For ZnTe (zinc blende), we vary the share of Zn replaced by Cd and calculate the band gap with PBEsol in the unnamed code until it meets 0.629 eV, within 0.030 eV. For this question, the workflow performs runs at 0, 25, 50, 75 and 100 % and at no intermediate setting.

At 0 %, the first calculation yields 1.236 eV. The first run uses a setting at the end of the available range and gives a value that is too high. Only settings on one side remain, so the next run uses 50 %, which gives 0.828 eV. A straight line through the last two runs reaches the target at about 74 %. The nearest available setting is 75 %, which gives 0.755 eV. The direction is right, the step too small. A run further on, at 100 %, yields 0.649 eV. That is within the tolerance, which ends the search after four runs.